Strain along [001] under uniaxial stress as a control on the density of GeSn2N4 (P2_1/m)

For GeSn2N4 (P2_1/m), we search for the strain along [001] under uniaxial stress that yields a density of 5.502 g/cm³ within 0.004 g/cm³, running PET-OMat-S calculations in UPET 0.3.1. We restrict the runs to -1.5, 0, +1.5 and +3 %, and no intermediate settings are computed.

At 0 %, the first calculation yields 5.556 g/cm³. The current result is too high, and stretching a crystal usually lowers its density. The next run therefore uses +1.5 % and yields 5.528 g/cm³. The linear estimate from the last two runs points to about +2.9 %. We run the nearest available setting, +3 %, and obtain 5.501 g/cm³. This is within the tolerance of the target value, so the search ends.